## Finding a crystal with a set lattice parameter a among crystals with the zinc-blende structure that contain silicon

Among 15 crystals with the zinc-blende structure that contain silicon, which reaches a lattice parameter a of 5.27 Å to within 0.04 Å? VASP 6.6.1 calculations with PBEsol, one candidate at a time, will tell. The mean atomic mass of each candidate is already known:

```
candidate  mean atomic mass (u)
GaSi                      48.90
PtSi                     111.58
IrSi                     110.15
RuSi                      64.58
NiSi                      43.39
TiSi                      37.98
SiPb                     117.64
SiSn                      73.40
SiGe                      50.36
ZrSi                      59.65
FeSi                      41.97
CoSi                      43.51
SiC                       20.05
PdSi                      67.25
InSi                      71.45
```

Guide for the choice: in earlier results for crystals with the zinc-blende structure that contain silicon, the lattice parameter a was mostly larger where the mean atomic mass was higher.

1. Starting with SiPb, the lattice parameter a comes out at 6.19 Å.
2. Above the target. Next is RuSi, whose mean atomic mass is lower at 64.58 u, with a result of 5.26 Å.

That is the crystal sought. Search complete after two runs.